Determination of the strain along [1-100] under uniaxial stress at which Ba3Si6N2O12 (P-3) attains a specified uniaxial stress

The aim is a uniaxial stress of 1.41 GPa (tolerance 0.30 GPa) for Ba3Si6N2O12 (P-3), to be reached by adjusting the strain along [1-100] under uniaxial stress. All runs are carried out with VASP at the r2SCAN level. The available settings are restricted to -2, -1, +1 and +2 %.

The search is begun at −2 %, where −2.81 GPa is found. So far the value is too low. It is known that more stretching needs more tensile stress, and the search is therefore moved to −1 %, where −1.40 GPa results.

From a straight line through the two latest points, the target is expected at about +1.0 %. A run at +1 %, the nearest possible setting, gives 1.36 GPa. The target of 1.41 GPa is thus reached within the tolerance, and the search ends here.

The calculations referred to above are collected in the table that follows, listed in sequence.

```
strain (%)  uniaxial stress (GPa)
−2                          −2.81
−1                          −1.40
1                            1.36
```